## Surface energy of films with (001) faces that contain gold: search for a target value

The aim is a crystal among 9 films with (001) faces that contain gold whose surface energy is 1.310 J/m², within 0.010 J/m². The surface energy is obtained with EAM in LAMMPS 22 Jul 2025 for one candidate after another.

For each candidate, the mean nearest-neighbour distance is known from earlier calculations:

```
candidate,crystal structure,film,mean nearest-neighbour distance (Å)
CuAu2(001),C2/c,6.8 Å,2.6546
AuPt3(001),C2/c,9.1 Å,2.7564
NiAu(001),C2/m,4.3 Å,2.5718
AgAu6(001),C2/m,12.7 Å,2.7783
TiAu4(001),I4/m,7.9 Å,2.8157
Ag3Au(001),Pmmn,5.0 Å,2.7642
Au2Pd(001),I4/mmm,18.1 Å,2.7939
Au4Pd(001),C2/m,18.0 Å,2.7878
Cu3Au2(001),C2/m,11.1 Å,2.5575
```

The choice among films with (001) faces that contain gold is guided by earlier results. Within films with (001) faces that contain gold, a larger mean nearest-neighbour distance mostly comes with a lower surface energy.

For Au2Pd(001), the first candidate, the surface energy comes out as 1.113 J/m². Since the value is below the target, CuAu2(001) is chosen for its smaller mean nearest-neighbour distance of 2.6546 Å. Its result is 1.277 J/m². The target lies above this value, so NiAu(001), at a smaller mean nearest-neighbour distance of 2.5718 Å, is calculated next: 1.315 J/m². The crystal matches the target of 1.310 J/m². The search ends after three runs.